The question was which of 11 crystals of space group Cc comes to a formation energy of −0.3602 eV/atom, within 0.0600 eV/atom. I calculated the formation energy one candidate at a time with PBEsol in VASP 6.6.1.

For every candidate the mean atomic mass was already available, as the table below shows.

| candidate | mean atomic mass (u) |
|---|---|
| VNiAsO6 | 31.2 |
| ZrSi3Ge2N8 | 30.9 |
| VNiBiO6 | 46.1 |
| FeNi2C | 46.3 |
| GaInS3 | 56.1 |
| GaAlAs2 | 61.6 |
| GaIn2N3 | 56.9 |
| In2CdSnAs3P | 89.6 |
| Ga2Te2Se | 94.7 |
| VNiSbO6 | 36.4 |
| BaGa2O4 | 48.7 |

Among crystals of space group Cc, a higher mean atomic mass has mostly gone with a higher formation energy in earlier results, which helped decide which candidate to try. The search began with VNiSbO6, at −1.5205 eV/atom. Being too low, the result pointed to a crystal with a higher mean atomic mass. That was GaAlAs2, at 61.6 u, with a result of −0.3635 eV/atom. That makes this crystal the one being looked for, and the search stops here.